Goal: find the pressure at which the mean nearest-neighbour distance of Zn2TeSe (P3m1) reaches 2.4861 Å, within 0.0040 Å. Calculated with PBEsol in GPAW 26.7.0. Settings are limited to 0, 2, 4, 6 and 8 GPa. Other values cannot be run.

First calculation at 8 GPa gives 2.3995 Å. The result is too low. From physics, pressure usually brings the atoms closer together. So the search goes to 6 GPa. It gives 2.4178 Å. From a straight line through the last two results: about -1.5 GPa. Nearest setting, 0 GPa, gives 2.4873 Å. This meets the target of 2.4861 Å. Done after three runs.

Run list, oldest first:

```
pressure (GPa)  mean nearest-neighbour distance (Å)
8                                            2.3995
6                                            2.4178
0                                            2.4873
```